### Target formation energy among crystals that contain mercury

The aim is to find, among 10 crystals that contain mercury, one with a formation energy of -0.71 eV/atom (tolerance 0.03 eV/atom). Candidates are calculated one by one using MACE-MPA-0+D3(BJ) in MACE 0.3.16.

The candidates and their mean nearest-neighbour distances, as obtained in earlier calculations, are as follows:

```
candidate     structure  mean nearest-neighbour distance (Å)
Zn3Cd2HgTe6        P3m1                                 2.72
ZnHg2Te2S          P3m1                                 2.65
ZnHg4Te5          I-4m2                                 2.79
Ag2HgSiTe3Se         Cm                                 2.53
Hg2GeSnAs4          I-4                                 2.53
Hg4Te3Se            R3m                                 2.78
ZnHgS2             P3m1                                 2.41
Zn4CdHgS6            Pm                                 2.36
CaMg2Hg3O6         C2/m                                 2.05
Zn3Be2HgS6         P3m1                                 2.24
```

For crystals that contain mercury, earlier results link a larger mean nearest-neighbour distance to a higher formation energy in most cases, so candidates were chosen with this in mind.

Hg4Te3Se is calculated first and gives -0.11 eV/atom.

As the result exceeds the target, the next candidate has a smaller mean nearest-neighbour distance. Ag2HgSiTe3Se (2.53 Å) yields -0.08 eV/atom.

The result for Ag2HgSiTe3Se moved away from the target, against the rule of thumb, so mean nearest-neighbour distance does not decide the matter on its own. The search continues. With the result too high, the next choice is Zn3Be2HgS6, which has a smaller mean nearest-neighbour distance (2.24 Å). The calculation gives -0.77 eV/atom.

The value is below the target, so Zn4CdHgS6 is chosen for its larger mean nearest-neighbour distance of 2.36 Å. Its result is -0.71 eV/atom.

As this is close enough to the target of -0.71 eV/atom, no further crystals were examined.